Goal: among 10 crystals of two elements, one with a maximum zone-centre phonon frequency without LO shift of 576.0 cm⁻¹, within 10.0 cm⁻¹. Candidates run one by one with MACE-MPA-0 in MACE 0.3.16.

Volume per atom for each candidate, from earlier calculations:

```
candidate     structure  volume per atom (Å³)
SiGe               Ama2                 21.72
HfO2           fluorite                 10.88
GdIn          CsCl type                 27.69
Co7Cu            P4/mmm                 11.04
HgO         zinc blende                 18.73
TeO2             rutile                 15.04
FeNi2              Pmmm                 11.26
Ca2Sn      antifluorite                 35.56
TaW6               C2/m                 16.33
Co4Ni              C2/m                 10.93
```

The choice is guided by earlier results for crystals of two elements: where the volume per atom is larger, the maximum zone-centre phonon frequency without LO shift is mostly lower.

Run 1 is Ca2Sn, with maximum zone-centre phonon frequency without LO shift at 155.1 cm⁻¹.

The result is too low, so FeNi2 follows, its volume per atom smaller at 11.26 Å³. Result 249.4 cm⁻¹.

The value lies below the target, and a candidate with a smaller volume per atom is taken: HfO2 (10.88 Å³), which gives 575.0 cm⁻¹.

This crystal lies within tolerance of the target, and the search is complete.